Here, PBE calculations in VASP locate the thickness of a film with (010) faces that gives WP2 (Cmc2_1) a density of states near the Fermi level of 0.33 states/eV per atom to within 0.01 states/eV per atom. Runs are possible at 5.6, 11.2, 16.8 and 22.4 Å only.

At 22.4 Å, the first calculation gives 0.29 states/eV per atom.

The opening run takes the outermost setting and falls short of the target. No setting lies further out, so the next candidate is 11.2 Å. It gives 0.38 states/eV per atom.

Since the results at 11.2 Å and 22.4 Å bracket the target, the search continues at 16.8 Å, between the two. This gives 0.32 states/eV per atom.

This meets the target of 0.33 states/eV per atom within the tolerance, so no further run follows.